## Determination of the share of Ge replaced by Sn at which SiGe3O8 (P2/m) attains a target longitudinal speed of sound

The aim was to find the share of Ge replaced by Sn for which the longitudinal speed of sound of SiGe3O8 (P2/m) equals 7.60 km/s to within 0.08 km/s. To this end, r2SCAN calculations were run with the unnamed plane-wave code. For this search, computations are limited to the settings 0, 33.3, 66.7 and 100 %.

Initially, 66.7 % was used, and 8.11 km/s was obtained. The first value lies above the target. To establish which way to proceed, a second run was carried out at 0 %. The result was 9.14 km/s. A straight line through the last two runs reaches the target at about 100 %. The nearest available setting, 100 %, was used next and gave 7.63 km/s. The target of 7.60 km/s is thus met within the tolerance, and the search is ended after three runs.